The target is a formation energy of -1.0289 eV/atom, within 0.0100 eV/atom, among 8 crystals of space group Pa-3. The formation energy is obtained for one candidate at a time from PBE calculations in GPAW. Earlier calculations provide the mean nearest-neighbour distance for each candidate, as given in the following table.

| candidate | mean nearest-neighbour distance (Å) |
|---|---|
| OsSe2 | 2.4932 |
| PdAs2 | 2.4835 |
| PdTe2 | 2.7599 |
| OsS2 | 2.3066 |
| MnS2 | 2.2849 |
| RhSe2 | 2.5324 |
| MnTe2 | 2.7392 |
| SnSe2O6 | 1.7732 |

For crystals of space group Pa-3, earlier results indicate that the formation energy is mostly higher where the mean nearest-neighbour distance is larger. The choice of the next candidate follows this.

The search begins with OsSe2, which gives -0.1759 eV/atom. As the value exceeds the target, the next candidate is chosen with a smaller mean nearest-neighbour distance. This is SnSe2O6 (1.7732 Å), which yields -1.0325 eV/atom. This identifies the crystal sought, after two runs.